### A search among films that contain chlorine for a given electron affinity

To find a crystal among 9 films that contain chlorine whose electron affinity equals 1.496 eV within 0.100 eV, we calculated the electron affinity candidate by candidate using PBEsol in GPAW.

The table below lists the mean nearest-neighbour distance of each candidate, as known from earlier calculations.

```
candidate         crystal structure                    film  mean nearest-neighbour distance (Å)
Cs5Br4Cl(100)                  I4/m                  11.3 Å                                 3.45
Rb2TiCl6(111)                 Fm-3m                  17.1 Å                                 2.58
Rb2SnCl6(111)                 Fm-3m                  11.7 Å                                 2.67
CsLi2Cl3(110)                  Cmcm                  14.6 Å                                 2.51
Cs2GeCl6(111)                 Fm-3m                   5.9 Å                                 2.58
CaCl2(111)                        –  8 Å, Cl at the surface                                 2.86
RbKCl2(11-20)                  R-3m                   4.5 Å                                 2.99
Cd4AsPCl2(11-20)                  –  9 Å, As at the surface                                 2.51
CsRbCl2(110)                 P4/mmm                  13.5 Å                                 3.30
```

Since earlier results for films that contain chlorine show that a smaller electron affinity is mostly found where the mean nearest-neighbour distance is larger, the search was directed accordingly.

We began with CsRbCl2(110), for which the calculation yields 1.168 eV. As the value lies below the target, the search continued with RbKCl2(11-20), which has a smaller mean nearest-neighbour distance of 2.99 Å and gives 1.358 eV. A straight line through the last two results puts the target at a mean nearest-neighbour distance of about 2.76 Å. Of those left, Rb2SnCl6(111) comes nearest (2.67 Å), and it gives 4.233 eV. A straight line through the last two results puts the target at a mean nearest-neighbour distance of about 2.97 Å. Of the candidates left, CaCl2(111) comes nearest, with 2.86 Å. It gives 2.124 eV. With the aim of reaching 1.496 eV, the search was guided by a rule that, together with the values computed so far, narrows the mean nearest-neighbour distance of the wanted crystal to between 2.86 Å and 2.99 Å. Since no candidate left untried has a mean nearest-neighbour distance in this window, the search stops at this point. In four runs, the nearest value was 1.358 eV, found for RbKCl2(11-20).